This entry tracks a search for the biaxial strain in the (0001) plane that brings the volume per atom of Bi3SbTe6 (R3m) to 32.7 Å³, within 0.1 Å³, using PBE+D3(BJ) calculations in VASP 6.6.1. Calculations are available only at the following settings: -3, -2, -1 and 0 %.

At 0 %, the starting point, the result is 33.1 Å³. The value so far is too high. Since stretching a crystal usually gives it more volume, the next setting to try is -2 %, which gives 32.4 Å³.

A straight-line estimate through the last two runs lands at about -1.1 %. Since -1 % is the nearest available setting, that was run next, giving 32.7 Å³. The search is finished: the result lies within the tolerance, reached in three runs.